## Finding the pressure that gives NbWO5 (I4mm) the wanted change in volume per atom

At which pressure does the change in volume per atom of NbWO5 (I4mm) reach -1.710 %, within 0.200 %? I ran PBEsol calculations in VASP to find out. The runs are limited to the following settings: 1.5, 3, 4.5 and 6 GPa.

The first calculation, at 6 GPa, gives -4.159 %. First run: an extreme setting, and the value is too low. There is nothing further out in that direction, so the search moves the other way. 4.5 GPa gives -3.148 %. The last two runs, joined by a straight line, hit the target at roughly 2.4 GPa. 3 GPa is the nearest setting I can use, and it gives -2.114 %. Right direction, not far enough yet. Going on to 1.5 GPa gives -1.068 %. No setting hits the target. 1.5 GPa and 3 GPa are neighbours and their results bracket -1.710 %, yet both fall outside the tolerance. Best of the two is 3 GPa at -2.114 %. Interpolating linearly, the target would be reached near 2.4 GPa.